The question is which of 12 crystals that contain oxygen comes within 0.0200 Å of a mean nearest-neighbour distance of 1.9516 Å. Calculations with MACE-MPA-0 in MACE check one candidate at a time. The mean atomic mass of every candidate is already known:

```
candidate          structure  mean atomic mass (u)
CeSeO           half-Heusler                 78.36
InAsO3                   R3m                 47.55
AlSi2O6                 C222                 19.91
SrTi2PbO6             P4/mmm                 48.65
SrTiO3      cubic perovskite                 36.70
YScTi2O6              P2_1/c                 32.56
AlGaCO                   R3m                 31.18
Ba2ZrNbO6             P4/mmm                 55.48
HfTiSnPbO6             F-43m                 64.83
Mg4MnO5                 R-3m                 23.22
Cu2SeSO8                Amm2                 30.51
LuScAs2O8              I-4m2                 41.48
```

Earlier results on crystals that contain oxygen guide the selection. Where the mean atomic mass is higher, the mean nearest-neighbour distance is mostly larger as well.

The candidate AlSi2O6 goes first and gives 1.6337 Å.

The value is too low. Next comes LuScAs2O8, with a higher mean atomic mass of 41.48 u, and it gives 1.8040 Å.

By a straight line through the last two results, the target lies near a mean atomic mass of 60.17 u. Closest among those left is HfTiSnPbO6 with 64.83 u, and it gives 2.1635 Å.

The last two results, joined by a straight line, call for a mean atomic mass near 51.07 u. Among the candidates left, SrTi2PbO6 at 48.65 u comes nearest and gives 2.1370 Å.

Since the value is too high, we choose InAsO3, whose mean atomic mass is lower at 47.55 u. Its result is 1.8888 Å.

After five runs, no candidate remains in the expected range. Judging by the results and the rule behind the search, the wanted crystal should have a mean atomic mass between 47.55 u and 48.65 u. No untried crystal lies there. The closest result comes from InAsO3, with 1.8888 Å.